**Finding the pressure that gives Li4BrCl3 (R-3m) the right volume per atom**

This search looks for the pressure that brings the volume per atom of Li4BrCl3 (R-3m) to 15.323 Å³, to within 0.200 Å³, using PBE in SIESTA 5.4.2. Because runs can only be performed at 0, 2, 4 and 8 GPa, the question comes down to choosing among these settings.

A first calculation at 0 GPa yields 18.290 Å³. So far the result is too high. Physics offers a guide here: pressure lowers the volume per atom. Following that hint, the next run uses 4 GPa and yields 16.400 Å³. A straight line through the last two runs reaches the target at about 6.3 GPa. The nearest available setting is 8 GPa, which gives 15.200 Å³. With that, the target of 15.323 Å³ is met within the tolerance, and three runs turned out to be enough.

Here is the full set of runs, in the order in which they were performed.

```json
[
  {"pressure (GPa)": 0, "volume per atom (Å³)": 18.290},
  {"pressure (GPa)": 4, "volume per atom (Å³)": 16.400},
  {"pressure (GPa)": 8, "volume per atom (Å³)": 15.200}
]
```